From a set of 10 crystals that contain magnesium, a crystal with an elastic constant C12 of 122.16 GPa is sought, with a tolerance of 4.00 GPa. The elastic constant C12 is computed for one candidate at a time using PBE in the unnamed plane-wave code. The formation energy of each candidate is known from earlier calculations and is listed below.

```json
[
  {"candidate": "CaMgNb2P4", "structure": "P4/mmm", "formation energy (eV/atom)": -0.62},
  {"candidate": "MgZnSiGeO6", "structure": "R3", "formation energy (eV/atom)": -2.10},
  {"candidate": "Mg2ZnAg", "structure": "Heusler", "formation energy (eV/atom)": -0.16},
  {"candidate": "Mg6Si2B", "structure": "P-62m", "formation energy (eV/atom)": 0.04},
  {"candidate": "LiMgP", "structure": "P-62m", "formation energy (eV/atom)": -0.71},
  {"candidate": "MgCuP", "structure": "P-62m", "formation energy (eV/atom)": -0.44},
  {"candidate": "Sr3MgNb2O9", "structure": "P-3m1", "formation energy (eV/atom)": -2.92},
  {"candidate": "MgZnO2", "structure": "P-6m2", "formation energy (eV/atom)": -2.00},
  {"candidate": "Mg3ZnSe3S", "structure": "R3m", "formation energy (eV/atom)": -1.14},
  {"candidate": "Mg2PbP2", "structure": "P-4m2", "formation energy (eV/atom)": -0.27}
]
```

Among crystals that contain magnesium, a higher formation energy has mostly been found together with a lower elastic constant C12 in earlier results, and the search is directed accordingly.

The first candidate is Mg6Si2B, whose elastic constant C12 comes out as 28.62 GPa. Being below the target, this result points to a crystal with a lower formation energy. MgZnO2, whose formation energy is -2.00 eV/atom, gives 120.81 GPa. This crystal meets the criterion, and no further candidates need to be examined.